## Volume per atom of GaIn3Se2S2 (P3m1) as a function of biaxial strain in the (0001) plane, and where it meets the target

The question here is at which biaxial strain in the (0001) plane the volume per atom of GaIn3Se2S2 (P3m1) reaches 27.4 Å³, within 0.1 Å³. I answered it with PBE+D3(BJ) calculations in the unnamed code. I should say that runs are possible at 0, +1.5, +3 and +4.5 % and at nothing in between.

The first run was at +4.5 %, with a result of 27.8 Å³. The value so far is too high. Since stretching a crystal usually gives it more volume, the next setting belongs on the side that corrects this, so I tried +3 %, which gives 27.4 Å³. This result is close enough to 27.4 Å³, so no further runs are needed. The search took two runs in total.